### The strain along [0001] under uniaxial stress required for a given mean nearest-neighbour distance of Zn4Te3Se (R3m)

The mean nearest-neighbour distance of Zn4Te3Se (R3m) depends on the strain along [0001] under uniaxial stress. The setting at which it reaches 2.5648 Å, within 0.0005 Å, is located here by calculations with Stillinger-Weber in LAMMPS. Only the settings -1.5, -0.75, 0, +0.75 and +1.5 % are accessible to calculation.

The search begins at 0 %, where the value obtained is 2.5676 Å. The value obtained so far is too high. Since stretching a crystal usually moves its atoms apart, the next run is made at −0.75 %, which gives 2.5650 Å. It agrees with the target of 2.5648 Å within the tolerance, which concludes the search.